# Which pressure gives the wanted change in volume per atom for Ca2GeSnF8 (P4mm)

The task is to find the pressure at which the change in volume per atom of Ca2GeSnF8 (P4mm) reaches -6.6 %, within 0.2 %. Calculations with LDA in SIESTA answer it. Settings are fixed in advance. They are 1, 2, 3 and 4 GPa, and runs are possible at these only.

First run: at 1 GPa, the value is -2.1 %.

Run one sat at the edge of the available settings. It came out too high. The remaining candidates all lie on one side. Next is 3 GPa. Its value is -5.3 %.

A linear estimate from the last two runs points to about 3.8 GPa. The closest setting that can be used is 4 GPa. The result there is -6.6 %.

This is within the tolerance. The search ends.